Here the aim is to adjust the strain along [100] under uniaxial stress until the minimum direct gap of Mg2SeS (P-4m2) comes within 0.010 eV of 5.181 eV. Each run is a calculation with GLLB-SC in GPAW. Before these calculations were made, the structures were relaxed with HSE06. It should be kept in mind that runs are possible at -3, -2, -1 and 0 % and at no other settings.

At 0 %, the calculated value is 5.388 eV. Since the first run sat at the edge of the available settings and its value was too high, the remaining settings all lie on one side. Of these, -2 % is tried next and gives 5.255 eV. The last two runs define a straight line, which crosses the target at approximately -3.1 %. At the nearest available setting, -3 %, we obtain 5.177 eV. With this result the target is met within the tolerance. In total the search required three runs.